Finding the biaxial strain in the (001) plane at which Fe6Co (C2/m) reaches a target density

Using EAM in LAMMPS 22 Jul 2025, I look for the biaxial strain in the (001) plane at which Fe6Co (C2/m) reaches a density of 8.130 g/cm³, within 0.010 g/cm³. I can run calculations only at the following settings: -0.8, 0, +0.8 and +1.6 %.

At 0 %, the result is 8.033 g/cm³.

So far the result is too low. Because stretching a crystal usually lowers its density, the next run used -0.8 %. It gives 8.125 g/cm³. That is within the tolerance, so the search ends here.